The question is at which biaxial strain in the (100) plane the density of CoNi4Si10 (Immm) comes to 4.87 g/cm³, within 0.01 g/cm³. It was answered by calculations with PET-OMat-S using UPET. Results can be obtained at -3, -2, -1 and 0 %, and at no other settings.

The calculation at 0 %, the first of the series, gave 4.84 g/cm³.

Because stretching a crystal usually lowers its density, a value that is too low indicates on which side the next setting should lie. Accordingly, −1 % was tried, with a result of 4.89 g/cm³. Between −1 % and 0 %, two neighbouring settings, the target of 4.87 g/cm³ is passed, but neither result lies within the tolerance. The nearer one belongs to −1 % and amounts to 4.89 g/cm³. On a straight line between the two, the target would be reached at about −0.6 %.